Solving for biaxial strain in the (100) plane: the density of Ni2B (I4/mcm)

Which biaxial strain in the (100) plane yields a density of 8.06 g/cm³ (within 0.02 g/cm³) for Ni2B (I4/mcm)? We answer with PBE calculations in VASP 6.6.1. The set of possible settings consists of -2, -1, 0, +1 and +2 % and nothing in between.

We begin with -1 %. The result is 8.15 g/cm³. The current result is too high. We use the fact that stretching a crystal usually lowers its density and choose +1 % as the next setting. This run gives 7.98 g/cm³. Through the last two results, a straight line hits the target near +0.1 %. At 0 %, the nearest setting we can use, we get 8.07 g/cm³. We accept this result, since it falls within the tolerance around the target 8.06 g/cm³. The search ends after three runs.